For Nb3RuN4 (P3m1), the biaxial strain in the (0001) plane giving a density of 8.51 g/cm³ within 0.01 g/cm³ is located with PBEsol calculations in VASP. The accessible settings are limited to -0.75, 0, +0.75 and +1.5 %.

We start at 0 %, which gives 8.62 g/cm³. Because stretching a crystal usually lowers its density, a value that is too high calls for +0.75 %. This gives 8.57 g/cm³. From a straight line through the last two results, the target lies at about +1.65 %. We run at +1.5 %, the nearest setting available, and obtain 8.51 g/cm³. This lies within tolerance, so the search stops after three runs.